The question was at which pressure the lattice parameter c of TiSnPb2O6 (P4/mmm) reaches 7.906 Å, to within 0.004 Å. I've tried to answer it with PET-OMAD-S calculations in UPET. I should mention that I'm limited to 0, 2, 4 and 6 GPa, and runs at any other setting aren't possible.

Starting at 6 GPa, I obtained 7.877 Å.

So far the value had come out too low. As pressure usually shortens the lattice parameters, the sensible next step was 4 GPa, and that run gave 7.904 Å.

That falls within the tolerance, so no further runs were needed.